At which pressure does the minimum direct gap of Li3P (P6_3/mmc) come to 2.38 eV, within 0.01 eV? Calculations with r2SCAN, performed in VASP, are used to answer this. Only the following settings can be evaluated: 0, 3, 6, 9 and 12 GPa.

At 0 GPa, the initial run gives 2.52 eV. The opening run was placed at the end of the range and returned a value above the target. This leaves candidate settings on one side only. The run at 3 GPa follows and yields 2.45 eV.

Drawing a straight line through the two most recent results gives an estimate of about 6.0 GPa. At 6 GPa, the nearest setting available, the value is 2.38 eV. This meets the tolerance, and the search is complete after three runs.